# Which biaxial strain in the (100) plane gives HfO2 (P4_2/nmc) the wanted volume per atom

Finding the biaxial strain in the (100) plane at which the volume per atom of HfO2 (P4_2/nmc) is 10.831 Å³, within 0.030 Å³, took several rev-vdW-DF2 calculations in VASP, which I describe below. The settings open to us are -2.4, -1.2, 0, +1.2 and +2.4 %, and no other values can be run.

At 0 %, the first calculation came out at 10.992 Å³. Since the value was too high and stretching a crystal usually gives it more volume, the sensible next step was -1.2 %. It gave 10.833 Å³. Since this lies within the tolerance, the search was complete after two runs.